### The share of Ga replaced by Sn at which Ga2AsP (Cm) reaches a set lattice parameter b

Runs with PET-OMAD-S in UPET 0.3.1 are used to find the share of Ga replaced by Sn at which Ga2AsP (Cm) reaches a lattice parameter b of 3.9415 Å. A deviation of up to 0.0030 Å is accepted. Calculations are available only at 0, 5.56, 8.33 and 16.67 %.

The search starts at 16.67 %. The result is 3.9803 Å. The first run used an extreme setting. Its value was too high. Only settings on one side remain. The next run uses 5.56 %. It gives 3.9404 Å. The target of 3.9415 Å is met at 5.56 %, with 3.9404 Å. In total, two runs were needed.